The task is to find the biaxial strain in the (0001) plane that brings the mean nearest-neighbour distance of Ni4CuAuSn2 (R-3m) to 2.5232 Å, within 0.0020 Å. Each run uses PBEsol in VASP. Runs are possible at 0, +1.5, +3 and +4.5 % only.

A first run at 0 % returns 2.5348 Å. The first result, from a setting at the end of the range, lies above the target. The remaining settings all lie on one side, and the search picks +3 % from them. This run returns 2.5076 Å. By a linear estimate from the last two runs, the target lies at about +1.3 %. At the nearest setting, +1.5 %, the result is 2.5221 Å. This lies within the tolerance, so the search stops here.

The runs above are summarized in the next table, in the order in which they took place.

| strain (%) | mean nearest-neighbour distance (Å) |
|---|---|
| 0 | 2.5348 |
| 3 | 2.5076 |
| 1.5 | 2.5221 |